Looking through crystals that contain gallium for a target volume per atom

You wanted to know which of the 10 crystals that contain gallium has a volume per atom of 22.7 Å³, within 0.5 Å³. Since the volume per atom has to be calculated for one candidate at a time, I ran them one after another with PBE in VASP.

The mean atomic mass was known beforehand for all candidates, and I have listed it in the table below.

| candidate | structure | mean atomic mass (u) |
|---|---|---|
| GaSb | I-43m | 95.74 |
| Ga4AsP3 | P1 | 55.84 |
| Nb4GaSe8 | F-43m | 82.55 |
| Ga3BiO4 | P4/mmm | 60.27 |
| NbGaI2 | P-3m1 | 104.11 |
| Be3Ga2 | Pm-3m | 33.30 |
| Ga4SbAs3 | P-43m | 78.18 |
| GaAs5 | P6/mmm | 74.06 |
| Ga3BSb2 | P6/mmm | 77.25 |
| Ga3InAs4 | P-43m | 77.96 |

For crystals that contain gallium, earlier results show the mean atomic mass and volume per atom mostly rise together: where the mean atomic mass is higher, the volume per atom is mostly larger as well. That guided the choice.

The search began with NbGaI2, at 28.4 Å³. Being too high, the result pointed to a crystal with a lower mean atomic mass. That was Nb4GaSe8, at 82.55 u, with a result of 22.6 Å³. That matches 22.7 Å³, so this crystal is the one the search was after.